Crystals of four elements: a search by formation energy

Which of 12 crystals of four elements has a formation energy of -3.16 eV/atom, within 0.06 eV/atom? The formation energy is calculated for one candidate at a time, with PBE+U in VASP.

The candidates and their known mean atomic mass are listed here.

```
candidate             mean atomic mass (u)
GdFe2CoGe2 (P6/mmm)                  78.86
Sr3VCr2O9 (P6_3/mmc)                 37.45
Sm2MnSbO7 (Imma)                     53.58
Sr2Zn5Ni2F18 (P-1)                   35.61
Ba3MnNiO6 (C2/c)                     56.51
Ca3V2O5F2 (I4/mmm)                   28.34
MnPtPbO4 (Pbam)                      74.46
CsKCr4O9 (C2/m)                      34.93
Sr3CrInO6 (R-3c)                     47.79
Mg2Nb2VO8 (C2/c)                     31.80
KFePdF5 (Imma)                       37.04
KFeMo2O8 (P-3m1)                     34.57
```

We choose by mean atomic mass. For crystals of four elements, a higher mean atomic mass has mostly gone with a higher formation energy.

First candidate: Sr3VCr2O9. Result: -2.72 eV/atom. That is too high. So a crystal with a lower mean atomic mass is next: Mg2Nb2VO8, with 31.80 u. It gives -2.96 eV/atom. This is too high, so we need a lower mean atomic mass. Ca3V2O5F2 has 28.34 u. Its result is -3.14 eV/atom. This crystal matches the target. The search ends.